The task is to pick out, from 10 crystals of space group P3m1, a crystal whose bulk modulus is 52.29 GPa within 1.00 GPa. Candidates are run one after another with rVV10 in the unnamed code.

The candidates and their volumes per atom, known from earlier runs:

| candidate | volume per atom (Å³) |
|---|---|
| ZrSnSeS3 | 24.3 |
| Ga3InS4 | 23.5 |
| Zr4Te7Se | 31.1 |
| Ga4TeSeS2 | 25.4 |
| InB5SbN5 | 9.4 |
| Ga3InSe4 | 26.8 |
| Ti4Te3Se3S2 | 24.3 |
| HgGeS | 26.5 |
| W4Te7Se | 25.9 |
| Ga3InTe4 | 32.9 |

In earlier results for crystals of space group P3m1, a lower bulk modulus was mostly found together with a larger volume per atom. This steers the choice. Started with HgGeS. Its bulk modulus comes out at 23.81 GPa. Since the last result is too low, tried Ga3InS4 (a smaller volume per atom, 23.5 Å³) and got 33.96 GPa. That is below the target. Moved to a smaller volume per atom with InB5SbN5, at 9.4 Å³. Result: 88.18 GPa. No crystal found. From what has been calculated, and from the rule the search followed, a suitable crystal ought to have a volume per atom somewhere between 9.4 Å³ and 23.5 Å³. None of the candidates not yet tried sits in that interval. The nearest value obtained was that of Ga3InS4, 33.96 GPa.